At which pressure does the density of Zn3GaNi3Sb (Amm2) reach 8.6 g/cm³, within 0.1 g/cm³? Calculations with SevenNet-l3i5 in SevenNet can answer this. Runs were possible at a fixed set of settings only. These were 0, 4, 8 and 12 GPa.

At 0 GPa, the calculation gives 8.3 g/cm³.

The current value is too low. Here the physics helps, since pressure raises the density. The next setting is therefore 8 GPa. It gives 8.8 g/cm³.

Fitting a straight line to the last two runs gives about 4.8 GPa. So the next run is at 4 GPa. It gives 8.6 g/cm³.

This is close enough to the target of 8.6 g/cm³. The search stops after three runs.